Finding the biaxial strain in its plane that gives SiSnSe2S2 (single layer) a chosen film height

We want the film height of SiSnSe2S2 (single layer) to come to 2.88 Å, give or take 0.01 Å, by changing the biaxial strain in its plane. Each run is a calculation with PBEsol in VASP 6.6.1. Only the following settings are available for runs: -1.2, 0, +1.2 and +2.4 %.

At 0 %, the starting point, the result is 2.95 Å. The value is above the target. With only one run we do not yet know the direction, so we try +1.2 % and obtain 2.92 Å. If the value changes linearly, the target lies at about +2.8 %. So we take +2.4 %, the nearest setting, and find 2.88 Å. Since this is within the tolerance, the search is finished after three runs.